### Finding the biaxial strain in the (110) plane that gives Sr2ZrTiO6 (I4/m) a chosen volume per atom

The biaxial strain in the (110) plane is varied until the volume per atom of Sr2ZrTiO6 (I4/m) comes to 13.205 Å³, within 0.050 Å³. The runs use rigid-ion Morse in LAMMPS. The search is limited to the settings -3, -1.5, 0, +1.5 and +3 %, since runs are possible there and nowhere else.

The first setting is 0 %, and it gives 13.099 Å³.

So far the result is too low. It is known that stretching a crystal usually gives it more volume. This points to +1.5 % as the next setting, which gives 13.344 Å³.

Both 0 % and +1.5 % fall outside the tolerance, although the target of 13.205 Å³ lies between their results. They are neighbours, so no setting remains between them. The nearest result is that of 0 %, 13.099 Å³. A straight line through the two results meets the target near +0.6 %.